The aim is to find the share of La replaced by Sc at which the band gap of LaAlO3 (cubic perovskite) reaches 4.208 eV, to within 0.100 eV. The band gap is calculated with mBJ in VASP 6.6.1. Each structure had first been relaxed with r2SCAN. Calculations are available only at the following settings: 0, 25, 50, 75 and 100 %.

The first setting tried is 100 %, and the value there is 2.157 eV.

With the first value too low at an end of the available range, all remaining settings lie on one side of it. Next comes 75 %, at which the result is 2.428 eV.

Continuing in the same direction, the next run is made at 50 %, and gives 2.692 eV.

That moved towards the target without reaching it, so the search goes further, to 25 %, which gives 3.065 eV.

The step was in the right direction but fell short. A run further on, at 0 %, yields 4.202 eV.

At 0 %, with 4.202 eV, the target of 4.208 eV is met after five runs.